The aim is to identify which of 14 crystals that contain magnesium has a band gap of 3.519 eV, to within 0.100 eV. The band gap is calculated with LDA in GPAW, one candidate at a time. The crystal structures used in these calculations had previously been relaxed with PBE.

For all candidates, the mean atomic mass is known in advance and is given below.

```
candidate     structure  mean atomic mass (u)
MgZnSiGeO6           R3                 28.64
MgHfO3           I4/mcm                 50.16
MgSn3Pb2S6       P4/mmm                 82.27
Mg2ZnCu3           R-3m                 50.77
Li2Mg3As2S       P4/mmm                 33.59
MgGeO3              R-3                 28.99
Mg3Se2S           P-6m2                 43.82
MgPdPt2N3F3          Pm                 61.99
Li2MgGe2Pb          R3m                 65.11
Mg4Zn4Te5Se3         Pm                 77.10
SrMgCl4            R-3m                 42.29
MgCdTe2           P-4m2                 97.98
MgIn2S4          spinel                 54.60
MgCd5Se3S3         P3m1                 76.62
```

Among crystals that contain magnesium, a higher mean atomic mass has generally been found to accompany a smaller band gap in earlier results. The selection of candidates is guided accordingly.

The calculation for MgCd5Se3S3, taken first, gives 0.564 eV. This value is too low, so a crystal with a lower mean atomic mass is considered next: MgGeO3, whose mean atomic mass is 28.99 u. It gives 3.453 eV. The result matches the target of 3.519 eV within the tolerance, so this crystal is identified as the one sought.